For Ti2CS (P6_3/mmc), I searched for the pressure that sets its volume per atom to 12.31 Å³, within 0.03 Å³, using PET-OMat-S in UPET. Only the following settings could be computed: 0, 2.5, 5 and 10 GPa.

My first run, at 0 GPa, gives 12.51 Å³.

So far the value was too high. It is well established that pressure lowers the volume per atom, so the next setting to try was 2.5 GPa, and it gave 12.33 Å³.

This falls within the tolerance, and I stopped there.